Pressure and the mean nearest-neighbour distance of NbWMoSi6 (Imm2)

The pressure required for NbWMoSi6 (Imm2) to have a mean nearest-neighbour distance of 2.5974 Å, within a tolerance of 0.0010 Å, is found through a series of PBE calculations in CP2K 2026.2. Runs can be carried out at 0, 2, 4 and 8 GPa, and at no other setting.

The first run, at 0 GPa, gives 2.6277 Å. The value obtained so far is too high. Since pressure usually brings the atoms closer together, the next run uses 4 GPa, which gives 2.6123 Å. By a linear estimate through the last two points, the target lies at about 7.9 GPa. The next run therefore uses 8 GPa and gives 2.5979 Å. The result therefore matches the target of 2.5974 Å within the tolerance, and no further runs are needed.